Using the chgnet package with CHGNet 0.3.0, a series of runs is made to locate the share of Ta replaced by V at which the lattice parameter b of Ta2O5 (C2/c) matches 4.9032 Å to within 0.0090 Å. It should be borne in mind that the workflow permits runs at 0, 25, 50, 75 and 100 % alone.

The first run, at 100 %, gives 4.7162 Å.

Next is 50 %, which gives 4.8798 Å. It was chosen because the first run, at an extreme of the range, gave a value below the target, so only one side of the range was left to search.

The change was in the right direction but too small. A run further along, at 0 %, gives 4.9498 Å.

Fitting a straight line to the last two results puts the target at roughly 33 %. The closest setting that can be used is 25 %, and it gives 4.9033 Å.

The result is within tolerance, which concludes the search.